Our task is to find, among 11 crystals that contain manganese, a crystal whose volume per atom is 26.537 Å³, within 0.300 Å³. We use PBEsol in the unnamed plane-wave code and calculate one candidate after another.

Before we start, the table shows the known mean atomic mass of every candidate.

```
candidate      structure  mean atomic mass (u)
MnCo2WP2          Pmn2_1                    70
Ca2TiMnO6         P4/mmm                    28
Mn4Co3Pd          P4/mmm                    63
MnGaNiRh            Pmmm                    72
MnCO3               R-3c                    23
MnFe4Co3           Im-3m                    57
MnGaCu2Te4           I-4                    95
MnAl2O4           spinel                    25
MnRhSb      half-Heusler                    93
MnSi               P2_13                    42
Mn2Fe2Co              Cm                    56
```

Here is a helpful pattern from earlier results: among crystals that contain manganese, the mean atomic mass and the volume per atom mostly rise together. So we let the mean atomic mass guide our choice.

For MnCO3, the first one we try, the volume per atom is 10.090 Å³. To bring the value up, we go to a crystal with a higher mean atomic mass: MnGaCu2Te4, at 95 u. This gives 26.423 Å³. This crystal matches the target of 26.537 Å³, so we are done after two runs.